We want to find the strain along [111] under uniaxial stress at which C (diamond) has a transverse strain of −0.05 %, within 0.01 %. To find it, we use calculations with r2SCAN+D4, carried out in the unnamed plane-wave code. Calculations are available only at the following settings: -2.4, -1.2, +1.2 and +2.4 %.

A first run at −1.2 % yields 0.06 %. The value so far is too high. Since a crystal that is stretched in one direction usually shrinks across it, the next setting should lie on the side this indicates, so we try +2.4 %. It gives −0.10 %. A linear estimate from the last two runs puts the target at about +1.3 %. The nearest setting we can use is +1.2 %, and it gives −0.05 %. The search therefore ends after three runs, since the result is within the tolerance.